### Screening crystals that contain scandium for a chosen formation energy

Here is a search problem. Which of these 9 crystals that contain scandium has a formation energy of −1.98 eV/atom to within 0.09 eV/atom? We answer it with CP2K at the PBE level, one candidate after another. The table below lists the volume per atom of each candidate, known from earlier calculations.

| candidate | volume per atom (Å³) |
|---|---|
| ScAgSe2 (R3m) | 24.3 |
| ScGaIn2O6 (R3) | 12.2 |
| Ca2ScTaO6 (Pmm2) | 13.3 |
| Li2ScTa (Pmm2) | 19.2 |
| ScGaInN3 (Pm) | 14.3 |
| ScBiO3 (cubic perovskite) | 13.6 |
| ScBiSeO2 (Cmcm) | 17.7 |
| Sc2ZnSnO6 (P-6m2) | 12.5 |
| MgSc (CsCl type) | 23.6 |

This trend holds for crystals that contain scandium in earlier results: a larger volume per atom mostly comes with a higher formation energy. It helps us decide which candidate to try.

We start with MgSc, which gives −0.03 eV/atom.

Since the result exceeds the target, the next candidate has a smaller volume per atom. This is ScBiO3 (13.6 Å³), which gives −1.97 eV/atom.

This crystal meets the target, and we have found it after two runs.